For ZrTi3O8 (P-4m2), the aim is to locate the strain along [001] under uniaxial stress at which the band gap equals 2.14 eV within 0.01 eV. The runs below were done with PBEsol in VASP. Atomic positions and cells were taken from a prior relaxation with PBE. Calculations for this entry are available only at -3, -1.5, 0, +1.5 and +3 %.

At 0 %, the starting point, the calculation yields 2.02 eV.
The value lies below the target. With only one point it is unclear in which direction to move, so the next run is at +1.5 %. It gives 2.08 eV.
Taking a straight line through the previous two runs, the target falls at about +3.0 %, and the closest setting that can be used, +3 %, produces 2.14 eV.
The value is close enough to the target of 2.14 eV, which ends the search after three runs.